We look for the biaxial strain in the (100) plane at which SnSiO4 (Cmmm) has a band gap of 3.842 eV, within 0.040 eV. The runs use G0W0@PBE in VASP 6.6.1. The structures were relaxed beforehand with PBE. The search is limited to -1.6, -0.8, 0, +0.8 and +1.6 %. Runs at other settings are not possible.

The first run, at 0 %, gives 3.688 eV.

Below target. With only one run the direction is unclear, so we test -1.6 %, which gives 4.026 eV.

From the last two runs, a straight line hits the target at roughly -0.73 %. At -0.8 %, the closest setting, the result is 3.855 eV.

That matches 3.842 eV within the tolerance, and the search is done.